Which of 13 films that contain silicon has an ionisation energy of 4.258 eV, within 0.100 eV? Candidates are calculated one at a time with PBEsol in GPAW 26.7.0. The table below lists the band gap of each candidate, taken from earlier calculations.

```
candidate	crystal structure	film	band gap (eV)
Si3PbC4(11-20)	P3m1	8.1 Å	0.2
Si2CN4(100)	Aea2	5.5 Å	3.6
Be3Si3AsP5(11-20)	–	11 Å, As at the surface	0.2
Si3F(0001)	–	10 Å, H-capped, F at the surface	0.6
Si5Se2O8(0001)	–	9 Å, Se at the surface	2.4
Si2Ge3Sn(010)	Imm2	6.1 Å, H-capped	0.9
CaAl2Si2(11-20)	P-3m1	8.3 Å	0.4
SiGe2Sn(11-20)	R3m	4.1 Å, H-capped	1.8
ZnSiCS(11-20)	R3m	8.2 Å	0.8
Mg4SiGe(11-20)	R-3m	9.0 Å	0.4
SiGe(100)	Imm2	3.9 Å, H-capped	2.0
Si2As2O(010)	Cmc2_1	6.3 Å	1.0
NbSi2BiO8(100)	I-4m2	6.8 Å	2.2
```

Among films that contain silicon, a larger band gap has mostly gone together with a higher ionisation energy in earlier results, and the choice was made accordingly. Starting with Si3F(0001), the calculated ionisation energy is 6.360 eV. The value is above the target, and Si3PbC4(11-20), with a smaller band gap of 0.2 eV, is tried next. It gives 4.240 eV. Since the result agrees with 4.258 eV, this crystal is the one that was looked for.